For Sr2ZrO4 (I4/mmm), the aim is a lattice parameter c of 12.973 Å, within 0.030 Å, and the share of Sr replaced by Ba needed for it is sought through calculations with r2SCAN in VASP. Runs could be performed at 0, 25, 50, 75 and 100 % and at no other settings.

At 100 %, the first run yields 13.473 Å. With the first run placed at the extreme end of the range and its result too high, the search could only move in one direction. 50 % was therefore tried next, giving 13.130 Å.

A straight line through the last two runs reaches the target at about 27 %. The nearest available setting is 25 %, which gives 12.954 Å. Since this is within the tolerance of the target value, the search was complete after three runs.